Calculations with r2SCAN+D4, performed in the unnamed code, are used to find the thickness of a film with (001) faces at which Sr3SiO (Pnma) has an electron affinity of 2.3 eV, allowing a deviation of 0.1 eV. Calculations are available only at the settings 3.5, 7, 10.6 and 14.1 Å.

Starting at 7 Å, the calculation produces 1.7 eV.
This is too low. A single run does not show which way the setting should move, so a second run is made at 3.5 Å. It gives 2.2 eV.
Since this value is within the tolerance of the target value, no further runs are needed.